The goal is a maximum atomic spin moment of 3.222 μB, within 0.020 μB. The candidates are 8 films that contain iron. We compute them one by one using HSE06 in the unnamed plane-wave code. All structures had already been relaxed with r2SCAN. The values here were calculated on those structures.

First, the known values. Earlier calculations give each candidate's density of states near the Fermi level, as listed here.

```
candidate        crystal structure    film  DOS within 0.2 eV of the Fermi level (states/eV per atom)
Fe3Pt(311)              Cu3Au type   5.5 Å                                                       0.27
FeSn(10-11)                 P6/mmm   8.4 Å                                                       0.32
Al3Fe4(001)                 I4/mmm   9.8 Å                                                       0.28
Fe2Co3Ge(10-10)              P-3m1  10.3 Å                                                       0.16
FeCo4Ni4(001)               I4/mmm   6.9 Å                                                       0.19
Al5Fe3(110)                 P4/mmm   4.1 Å                                                       0.26
GaFe3(311)              Cu3Au type   6.5 Å                                                       0.31
Sr2FeCuSO3(100)             P4/nmm   3.8 Å                                                       0.17
```

Earlier results for films that contain iron show a trend. Those with a higher density of states near the Fermi level mostly have a smaller maximum atomic spin moment. We use this to guide the choice. We start with Fe3Pt(311). The result is 3.516 μB. Too high. We move to FeSn(10-11), whose density of states near the Fermi level is higher at 0.32 states/eV per atom. That gives 3.108 μB. Draw a straight line through the last two results. It puts the target at a density of states near the Fermi level of about 0.31 states/eV per atom. Of the crystals left, GaFe3(311) comes nearest, at 0.31 states/eV per atom. It gives 3.217 μB. That is close enough to the target. This crystal is the one, and it took three runs to find.